**Pressure required for a target mean nearest-neighbour distance in SiC (zinc blende)**

The aim was a mean nearest-neighbour distance of 1.8831 Å for SiC (zinc blende), with a tolerance of 0.0010 Å, reached by varying the pressure. All runs were done in VASP 6.6.1 at the LAK level. Runs were available for 0, 2.5, 5, 7.5 and 10 GPa, and only for these.

The run at 0 GPa came first and yielded 1.8905 Å. 2.5 GPa was run next and gave 1.8835 Å. It lay on the side indicated by physics, since pressure usually brings the atoms closer together and the value so far had been too high. This was within the tolerance, and the search ended after two runs.